### Matching a required density among crystals of space group P-43m

Among 13 crystals of space group P-43m, one with a density of 5.129 g/cm³, within 0.100 g/cm³, is sought. Calculations use PBE in VASP, one candidate per run.

The candidates, with their known mean atomic mass:

```
candidate  mean atomic mass (u)
GaIn3P4                   67.26
WSe4                      99.94
HfSi7                     46.89
InB3As4                   55.87
AlBiO4                    49.99
Mg4CdS3                   38.23
Si7N                      26.33
H4BrN                     16.32
Li4ZrO3                   20.87
ZrSi7                     35.98
Mg4S                      25.86
ScH5                       8.33
Cr3B4                     28.46
```

Earlier results for crystals of space group P-43m show that those with a higher mean atomic mass mostly have a higher density. This guides the choice of the next candidate.

The search starts with ZrSi7: density is 2.646 g/cm³. GaIn3P4 follows, chosen for its higher mean atomic mass of 67.26 u. Result: 4.469 g/cm³. To raise the value, WSe4 (mean atomic mass 99.94 u, so higher) is tried: 5.119 g/cm³. With this result inside the tolerance, this crystal is the answer. The search ends.